Identification of a crystal with a given defect formation energy from among point defects in crystals that contain indium

From 15 point defects in crystals that contain indium, a crystal is to be identified whose defect formation energy is -0.611 eV, within 0.100 eV. The defect formation energy is obtained one candidate at a time from PET-MAD-S 1.6+D3(BJ) calculations in UPET 0.3.1.

For each candidate, the maximum shift of a host atom has already been calculated. The values are as follows.

| candidate | crystal structure | defect | max. shift of a host atom (Å) |
|---|---|---|---|
| In2SbAs | P-4m2 | As vacancy, cell of 31 atoms | 0.44 |
| Al2Ga3InN6 | P3m1 | Al-on-Ga antisite (site 1 of 3), cell of 36 atoms | 0.05 |
| In2TeSe | P3m1 | In vacancy (site 3 of 4), cell of 31 atoms | 1.23 |
| AlInCu2Se4 | I-4 | Cu vacancy (site 2 of 2), cell of 31 atoms | 0.10 |
| AlGaIn2SbAs3 | Pm | In-on-As antisite (next to 2 Al, 1 Ga and 1 In), cell of 32 atoms | 0.19 |
| AlIn6As7 | Cm | As vacancy (site 2 of 7), cell of 27 atoms | 0.50 |
| Ga3InTeSe3 | P1 | Se vacancy (site 6 of 6), cell of 31 atoms | 0.36 |
| InSb3Te3Se3 | P1 | Te vacancy (next to 2 In and 1 Sb), cell of 29 atoms | 1.48 |
| GaInTeSe | – | Se-on-Te antisite, sheet, cell of 36 atoms | 0.04 |
| GaIn2As3 | P3m1 | As vacancy (next to 3 Ga and 1 In), cell of 23 atoms | 0.73 |
| Ga2In4As3P3 | Cm | As-on-P antisite (site 3 of 3), cell of 24 atoms | 0.06 |
| InCu7O4 | C2/m | Cu vacancy (site 4 of 4), cell of 23 atoms | 0.15 |
| AlGaIn2Sb4 | Pm | Al interstitial, cell of 33 atoms | 2.65 |
| GaInN2 | P3m1 | In-on-Ga antisite (site 1 of 4), cell of 48 atoms | 0.17 |
| InSe | R3m | In vacancy (site 2 of 2), cell of 27 atoms | 1.33 |

Among point defects in crystals that contain indium, a larger maximum shift of a host atom has in earlier results mostly gone with a higher defect formation energy, and the search is guided accordingly.

The first crystal calculated is the As-on-P antisite in Ga2In4As3P3, with a result of -0.079 eV.

As the value exceeds the target, the next candidate should have a smaller maximum shift of a host atom. This is the Se-on-Te antisite in GaInTeSe, at 0.04 Å, which gives -0.652 eV.

The result matches the target of -0.611 eV within the tolerance, so this crystal is the one looked for, found after two runs.